# Determination of the strain along [100] under uniaxial stress at which ZrSi2O6 (C2) attains a prescribed volume per atom

The task is to find the strain along [100] under uniaxial stress at which the volume per atom of ZrSi2O6 (C2) reaches 15.560 Å³, within 0.010 Å³. This is answered by calculations with PET-OMAD-S in UPET. Only the settings -2, -1, 0, +1 and +2 % are available for the runs.

A first run is made at 0 %. It gives 15.658 Å³.

The result so far is too high, and since stretching a crystal usually gives it more volume, the setting -1 % is the appropriate next step. It gives 15.558 Å³.

This result is acceptable within the tolerance, which ends the search.

Interpolated between the runs, the value 15.560 Å³ itself lies at about -0.98 %.